Goal: find the biaxial strain in the (001) plane that brings the density of RbOs2O6 (Fd-3m) to 7.12 g/cm³, give or take 0.01 g/cm³. Method: PBEsol, code: Quantum ESPRESSO. Runs are possible only at 0, +1, +2 and +3 %.

Starting point: 0 %, which gives 7.21 g/cm³.

The current result is too high. It helps to recall that stretching a crystal usually lowers its density. Following that, we moved to +1 %, with a result of 7.12 g/cm³.

That is close enough to 7.12 g/cm³ to count, so the search ends after two runs.